The question was which of 10 crystals that contain silicon had an onset of strong absorption of 3.0 eV, within 0.2 eV. We calculated the onset of strong absorption one candidate at a time, with HSE06 in VASP 6.6.1. The table shows the band gap of the candidates, as found in earlier calculations.

| candidate | band gap (eV) |
|---|---|
| SiO2 (P3_221) | 7.7 |
| CuAgHgSiSe4 (I-4) | 0.9 |
| SiC (zinc blende) | 2.2 |
| GeSiO3 (cubic perovskite) | 3.5 |
| SiC (P3m1) | 2.7 |
| Zn4SiGeO8 (I-4) | 4.3 |
| MgSiO3 (Cmcm) | 7.1 |
| SiPb6O8 (F-43m) | 3.2 |
| CdCu2SiTe4 (I-4) | 1.4 |
| ZnCuAgSiSe4 (I-4) | 1.5 |

Earlier results for crystals that contain silicon showed a pattern. Those with a larger band gap mostly had a higher onset of strong absorption. This guided the choice.

The first candidate was Zn4SiGeO8. Its onset of strong absorption came out as 5.6 eV.

Too high. The next candidate needed a smaller band gap. SiC (zinc blende) had 2.2 eV and gave 5.9 eV.

SiC (zinc blende) did not follow the rule. Its result moved away from the target. Band gap alone did not decide the outcome. We continued. To bring the value down, CuAgHgSiSe4 is taken next, since its band gap is smaller (0.9 eV). The result is 2.3 eV.

We drew a straight line through the last two results. It reached the target at a band gap of about 1.2 eV. The closest remaining candidate was CdCu2SiTe4 (1.4 eV). It gave 2.1 eV.

Against the rule of thumb, CdCu2SiTe4 took us further from the target. Clearly band gap was not the only factor. The search continued. To bring the value up, we need a larger band gap. ZnCuAgSiSe4 has 1.5 eV and gives 3.0 eV.

That result lay within the tolerance. This was the crystal looked for, found after five runs.